### Target formation energy search in crystals that contain molybdenum

Sought here is a crystal among 10 crystals that contain molybdenum with a formation energy of -0.1430 eV/atom, within 0.0200 eV/atom. Values come from rev-vdW-DF2 in Quantum ESPRESSO, one candidate at a time. The table below lists the mean atomic mass of each candidate, which is already known.

\begin{tabular}{lr}
\hline
candidate & mean atomic mass (u) \\
\hline
WMoTe3S (P3m1) & 116 \\
TiNb2MoSe8 (Pmm2) & 80 \\
WMoTeSe3 (P3m1) & 107 \\
WMoSe4 (Pmma) & 99 \\
MoTeSe (Pmmn) & 101 \\
Ti3MoSe6S2 (P3m1) & 65 \\
TiMoSnSe6 (P3m1) & 82 \\
VMo3Te4Se4 (Cm) & 97 \\
WMoTe4 (Cc) & 132 \\
Mo2TeS3 (P-3m1) & 69 \\
\hline
\end{tabular}

The choice is guided by earlier results for crystals that contain molybdenum: where the mean atomic mass is higher, the formation energy is mostly higher too.

1. First up: Mo2TeS3, with a formation energy of -0.7731 eV/atom.
2. Too low. Turning to a higher mean atomic mass, the next candidate is WMoTe3S (116 u), which gives -0.3239 eV/atom.
3. Since the result falls short of the target, WMoTe4 follows, with a higher mean atomic mass of 132 u, and yields -0.1431 eV/atom.

That matches the target of -0.1430 eV/atom, so this is the crystal the search was looking for. Total: three runs.